This section searches for the biaxial strain in the (100) plane at which Sb3As (Cm) has a density of 5.926 g/cm³, within 0.009 g/cm³. The runs use rVV10 in the unnamed code. At present, the runs are limited to -1, -0.5, 0, +0.5 and +1 %.

The search opens with a run at +1 %, which gives 5.773 g/cm³. It is known that stretching a crystal usually lowers its density. With the current value too low, the next setting is 0 %, and it gives 5.862 g/cm³.

The last two runs, joined by a straight line, point to about −0.72 %. The nearest setting available is −0.5 %, and it gives 5.900 g/cm³. A linear estimate from the previous two runs gives about −0.84 %. Next comes −1 %, the nearest available setting, with 5.945 g/cm³. Although the target of 5.926 g/cm³ lies between the results for −1 % and −0.5 %, no available setting reaches it within the tolerance. These two settings are neighbours. The closest result belongs to −1 %, at 5.945 g/cm³, and interpolating linearly gives about −0.79 % for the target.